Which of the crystals of space group P6_3/mmc that contain oxygen has the maximum atomic spin moment we want

So we have 10 crystals of space group P6_3/mmc that contain oxygen to pick from. Target maximum atomic spin moment: 2.9 μB, tolerance 0.1 μB. Calculations are PBE in VASP 6.6.1, one crystal at a time.

First, the volume per atom of each candidate. These come from earlier calculations.

| candidate | volume per atom (Å³) |
|---|---|
| NiAgO2 | 11.700 |
| Ba2Mn2Sb2O | 27.985 |
| MnPbO3 | 13.146 |
| NdO | 18.889 |
| InFeO3 | 12.156 |
| MnAgO2 | 12.732 |
| InCoO3 | 11.454 |
| GaInCu2O5 | 12.087 |
| LaCrO3 | 14.309 |
| BaSrMn2O6 | 12.667 |

We look at earlier results for crystals of space group P6_3/mmc that contain oxygen. Those with a larger volume per atom mostly show a larger maximum atomic spin moment. So we choose with that in mind.

First candidate: GaInCu2O5. Result: 0.6 μB. Too low. So next we want a larger volume per atom. That's Ba2Mn2Sb2O, at 27.985 Å³. It gives 4.1 μB. The value is too high, so we move to a smaller volume per atom. We take NdO (18.889 Å³) and get 3.3 μB. The straight line through the last two results hits the target near 14.341 Å³ in volume per atom. Of the crystals left, LaCrO3 is nearest, with 14.309 Å³. It comes out at 2.9 μB. That is close enough to 2.9 μB. We are done after four runs.